Using MACE-MPA-0 in MACE, we calculate the elastic constant C11 of 10 crystals of space group P-3m1, one at a time, until we find one at 66.0 GPa within 10.0 GPa. Earlier calculations give us a starting point: the mean nearest-neighbour distance of each candidate, shown in the table below.

| candidate | mean nearest-neighbour distance (Å) |
|---|---|
| Ta4CN3 | 2.187 |
| Ti2NbCN2 | 2.154 |
| Sr2CaTe3 | 3.289 |
| ScAu2BiO4 | 2.105 |
| GdY2N3 | 2.467 |
| TaMnP2 | 2.373 |
| Ti2NbAl3 | 2.677 |
| ScNiAu2O4 | 2.041 |
| ZnNiBi2 | 2.700 |
| Zn2PbS3 | 2.631 |

Earlier results for crystals of space group P-3m1 show that those with a larger mean nearest-neighbour distance mostly have a lower elastic constant C11. We use this to guide the choice among the candidates.

1. Starting with ZnNiBi2, we find an elastic constant C11 of 95.6 GPa.
2. The value lies above the target, so we turn to Sr2CaTe3, whose mean nearest-neighbour distance of 3.289 Å is larger. It comes out at 62.4 GPa.

That makes this crystal the one we wanted, and the search is done.